## On the strain along [0001] under uniaxial stress required for a given mean nearest-neighbour distance of LuYAl2O6 (P-3m1)

At what strain along [0001] under uniaxial stress does the mean nearest-neighbour distance of LuYAl2O6 (P-3m1) reach 1.929 Å, to within 0.001 Å? This question is addressed here by calculations with MACE-MPA-0+D3(BJ) in MACE. The set of settings at which calculations were possible is limited to 0, +1.2, +2.4 and +3.6 %.

The starting point is +1.2 %, for which the calculation returns 1.937 Å. Given that the present result is too high, and given that stretching a crystal usually moves its atoms apart, the appropriate next setting is 0 %. It gives 1.929 Å. Since this agrees with the target of 1.929 Å to within the tolerance, the search concludes after two runs.